### Locating the biaxial strain in the (110) plane that gives MgZnO2 (P4/mmm) a chosen minimum direct gap

Target: a minimum direct gap of 2.781 eV for MgZnO2 (P4/mmm), within 0.010 eV. The setting varied is biaxial strain in the (110) plane, and each run uses LDA in CP2K. The available settings are limited to 0, +0.8, +1.6 and +2.4 %.

A first run at 0 % yields 2.978 eV. The first run used a setting at one end of the available range, and its value was too high. Only settings on one side therefore remain, and the next is +1.6 %, which gives 2.775 eV. This is within the tolerance, so the search ends. An exact value of 2.781 eV would lie at roughly +1.553 %, interpolated between runs.